We want to find, among 11 crystals that contain cobalt, one with a density of 5.4 g/cm³ (within 0.2 g/cm³). Each candidate is calculated in turn using r2SCAN in the unnamed code. For each candidate, the known mean atomic mass is given in the following table.

| candidate | structure | mean atomic mass (u) |
|---|---|---|
| MnFe4Co2Pt | P4/mmm | 73.9 |
| CoNi3Si8 | Cmmm | 38.3 |
| Fe4CoNi3 | R3m | 57.3 |
| Fe2Co3Ni2Pt | Pmmm | 75.1 |
| CoPtCl6 | R-3 | 58.3 |
| Hf6CoNi3Si6 | Cm | 92.2 |
| CoPt2 | I4/mmm | 149.7 |
| Co3Ir2Si10 | R-3m | 56.1 |
| In2CoNi | P4/mmm | 86.8 |
| ZnCo6GeC2 | P4/mmm | 51.6 |
| CoSi2 | I4/mmm | 38.4 |

Earlier results show that, for crystals that contain cobalt, those with a higher mean atomic mass mostly have a higher density. The choice of candidates follows this. The first candidate, Fe4CoNi3, gives 8.4 g/cm³. Too high, so the next choice is CoNi3Si8, whose mean atomic mass is lower at 38.3 u. The result is 5.0 g/cm³. The linear estimate from the last two results is a mean atomic mass of roughly 40.5 u. CoSi2, with 38.4 u, is the closest of those left, and its result is 5.4 g/cm³. So CoSi2 is the answer, with 5.4 g/cm³. In total this needed three runs.